## Finding the thickness of a film with (110) faces at which BeS (zinc blende) reaches a set mean nearest-neighbour distance

Using PBE in the unnamed code, I search for the thickness of a film with (110) faces that gives BeS (zinc blende) a mean nearest-neighbour distance of 2.0612 Å, with a tolerance of 0.0020 Å. In this workflow I am limited to the settings 5.2, 8.6, 12.1 and 15.5 Å.

At 15.5 Å, the first calculation yields 2.0811 Å.

Because the first run, at the end of the range, gave a value that was too high, I could only move in one direction. I chose 8.6 Å and obtained 2.0624 Å.

With that, the target is met and no further runs are needed.